Point defects in crystals that contain germanium screened for a target gap between filled and empty levels

This memo describes a search among 16 point defects in crystals that contain germanium for a crystal whose gap between filled and empty levels is 3.037 eV, within 0.100 eV. Each candidate is calculated in turn with HSE06 in the unnamed plane-wave code. For each candidate, the distance to the site's neighbours has been calculated before. These values are collected in the table below.

```
candidate      crystal structure                      defect  mean distance to neighbours (Å)
ZnGeSb2                    I-42d  Cd-doped, cell of 32 atoms                           2.7677
MgCu2GeTe4                 I-42m  Cd-doped, cell of 32 atoms                           2.8114
Ge3N4                     P6_3/m  Mn-doped, cell of 42 atoms                           1.8467
GeSn4Te5                      I4  Pb-doped, cell of 40 atoms                           3.1854
ZnGeAs2                    I-42d  Pb-doped, cell of 40 atoms                           2.6630
GeNi2O4                   spinel  Pb-doped, cell of 28 atoms                           2.0402
ZnGeO3                       R3c   S-doped, cell of 40 atoms                           2.1916
CuIrGeS4                    Imma  Al-doped, cell of 28 atoms                           2.3935
GeTe                         R3m  Cd-doped, cell of 32 atoms                           3.0793
BaGeB2O6                     R-3   S-doped, cell of 40 atoms                           1.8198
Ga4GeO8                     C2/m  Se-doped, cell of 39 atoms                           2.3878
Na2Ge3P3                    C2/m  Ba-doped, cell of 32 atoms                           3.4747
ZnCu2GeTe4                   I-4  Cd-doped, cell of 32 atoms                           2.7899
CdAg2GeTe2Se2                 C2  Mg-doped, cell of 32 atoms                           2.7040
GeO2                    P4_2/mnm  Pb-doped, cell of 24 atoms                           2.0784
Mg2Ge               antifluorite  Ca-doped, cell of 24 atoms                           2.8508
```

Earlier results for point defects in crystals that contain germanium show that those with a larger distance to the site's neighbours mostly have a smaller gap between filled and empty levels. This guides the choice of candidates. A first calculation for Cd-doped GeTe gives a gap between filled and empty levels of 0.544 eV. This is too low, so the next candidate has a smaller distance to the site's neighbours: S-doped ZnGeO3, whose distance to the site's neighbours is 2.1916 Å. It gives 2.738 eV. A linear estimate puts the target at a distance to the site's neighbours of about 2.0706 Å. Of the remaining crystals, Pb-doped GeO2 comes closest with 2.0784 Å, and its calculation gives 3.031 eV. This is the crystal the search was looking for.